Pressure required for a target volume per atom in ZrZnH6 (R-3m)

At which pressure does the volume per atom of ZrZnH6 (R-3m) reach 6.3 Å³, within 0.1 Å³? This is answered with PET-OMAD-S calculations in UPET. The available settings are limited to 0, 5, 10 and 20 GPa.

The search begins at 0 GPa, with a result of 6.6 Å³. The result so far is too high, and pressure lowers the volume per atom. This points to 5 GPa, which gives 6.3 Å³. This meets the target of 6.3 Å³ within tolerance, so no further runs are needed.